Drude plasma energy of crystals that contain zirconium: search for a set value

Task: among 12 crystals that contain zirconium, find one with a Drude plasma energy of 3.72 eV (tolerance 0.10 eV). Method: PBEsol, in GPAW, one candidate per run. Earlier calculations give the following values of Fermi velocity for the candidates.

```
candidate           mean Fermi velocity (×10⁵ m/s)
ZrTaCN (R3m)                                  7.67
ZrNi (Cmcm)                                   3.13
ZrAlCuAg (P4mm)                               4.44
ZrTiC2 (P2/m)                                 4.56
ZrIr3 (Cu3Au type)                            5.24
ZrAl3 (Cu3Au type)                            7.17
ZrMoGe2 (R-3m)                                3.10
ZrTiIrMo (F-43m)                              3.63
ZrAlC2 (R-3m)                                 4.45
ZrTaGe2 (R-3m)                                4.50
ZrTiGe2 (R-3m)                                4.01
Zr2C (R-3m)                                   3.96
```

For crystals that contain zirconium, earlier results indicate that Fermi velocity and Drude plasma energy mostly rise together: a higher Fermi velocity usually means a higher Drude plasma energy. The next candidate is picked on this basis. Run 1, ZrIr3: 6.25 eV. Too high. Next candidate, lower in Fermi velocity: ZrMoGe2 (3.10 ×10⁵ m/s), with 3.48 eV. A straight line through the last two results puts the target at a Fermi velocity of about 3.29 ×10⁵ m/s. Nearest among those left: ZrNi (3.13 ×10⁵ m/s), which gives 3.71 eV. This crystal is the one sought, and the search ends.